At which thickness of a film with (11-20) faces does the minimum direct gap of Sr2H3I (P-3m1) reach 2.382 eV, within 0.040 eV? I answer this question with PBE calculations in VASP 6.6.1. For this question, I am limited to 4.2, 6.4, 8.5 and 10.6 Å.

At 6.4 Å the calculation gives 2.726 eV.

The value so far is too high, but I do not yet know which way to go. A second run at 4.2 Å gives 3.073 eV.

The value moved away from the target. Going the other way, to 10.6 Å, I get 2.364 eV.

That is close enough to the target of 2.382 eV, and I stop after three runs.